Which thickness of a film with (11-20) faces brings the minimum direct gap of KBrO3 (R3m) to 4.14 eV within 0.01 eV? PBEsol runs in SIESTA 5.4.2 decide it. The input structures are PBE relaxed structures. Only 9.1, 12.1, 15.1 and 18.1 Å are available as settings.

Start at 15.1 Å, giving 4.01 eV. Too low. A second run at 12.1 Å shows which way to go. It gives 4.14 eV. That meets the target of 4.14 eV within tolerance after two runs. Search complete.